At what thickness of a film with (010) faces is the work function of Zr2HfTiN2 (Amm2) equal to 3.357 eV, within 0.006 eV? PBE calculations in VASP 6.6.1 give the answer. The search is limited to 3.8, 7.7, 11.5 and 15.4 Å, as runs at other settings are not possible.

Starting at 15.4 Å gives 3.343 eV. Starting at the extreme setting left a value that is too low. Every remaining setting lies on one side. The next run uses 7.7 Å and gives 3.359 eV. This meets the target of 3.357 eV within the tolerance, and the search ends after two runs.